### Target volume per atom in crystals of space group P4/mmm: candidate search

Among 13 crystals of space group P4/mmm, one with a volume per atom of 29.9 Å³ ± 0.7 Å³ is sought. Each candidate is calculated in turn, using PBE in ABINIT 10.8.3. Candidates and their known mean atomic mass:

```
candidate  mean atomic mass (u)
GeSnTe2                  111.63
ZrTiPb2O6                 64.95
SrTi2PbO6                 48.65
CuSn                      91.13
ZrTiC2                    40.78
AuPt                     196.03
LiCoO2                    24.47
GaTlBi2                  173.02
TaCu2Ir                  125.07
BaZr2PbO6                 62.30
GeSnS2                    63.86
Al3Co2Rh                  50.29
Al2Pt                     83.01
```

Guide for the choice: in earlier results on crystals of space group P4/mmm, those with a higher mean atomic mass mostly had a larger volume per atom. Candidate 1, SrTi2PbO6: volume per atom 12.3 Å³. Below target. GaTlBi2, whose mean atomic mass is higher at 173.02 u, gives 29.7 Å³. This is the crystal that was sought. The search ends.